The aim is to find the share of Si replaced by Ti that brings the volume per atom of SiO2 (rutile) to 10.64 Å³ within 0.10 Å³. We calculate this with SevenNet-0 in SevenNet. We compute this quantity only at 0, 25, 50, 75 and 100 %.

A first calculation at 25 % gives 8.68 Å³. The value falls short of the target. Since one run does not reveal the direction, we calculate a second point at 50 % and obtain 9.29 Å³. Since the step points in the right direction but is too small, the next run is at 75 %. It yields 9.96 Å³. The last step goes the right way but not far enough, so we continue to 100 %, which gives 10.70 Å³. With this value inside the tolerance around the target of 10.64 Å³, the search concludes. The runs, interpolated, reach precisely 10.64 Å³ at approximately 98.0 %.